**Finding the shear strain between [001] and [110] that gives BaTiO3 (cubic perovskite) a chosen minimum direct gap**

The aim is to find the shear strain between [001] and [110] at which the minimum direct gap of BaTiO3 (cubic perovskite) reaches 1.83 eV, within 0.01 eV. Calculations with PBEsol in VASP 6.6.1 answer this. Only the settings 0, +0.75, +1.5 and +2.25 % are accessible in the calculations.

A first calculation is made at +1.5 %. It yields 1.78 eV. Since the value is too low and one run gives no direction, the next run is at +2.25 %. It yields 1.75 eV.

A linear estimate from the last two results points to about +0.25 %. The run at 0 %, the closest available setting, gives 1.86 eV. Drawing a straight line through the last two points places the target near +0.61 %. At +0.75 %, the nearest setting, the result is 1.82 eV. This result lies within the tolerance, so the search ends here.

For reference, the following table gathers the runs in their original order.

| strain (%) | minimum direct gap (eV) |
|---|---|
| 1.5 | 1.78 |
| 2.25 | 1.75 |
| 0 | 1.86 |
| 0.75 | 1.82 |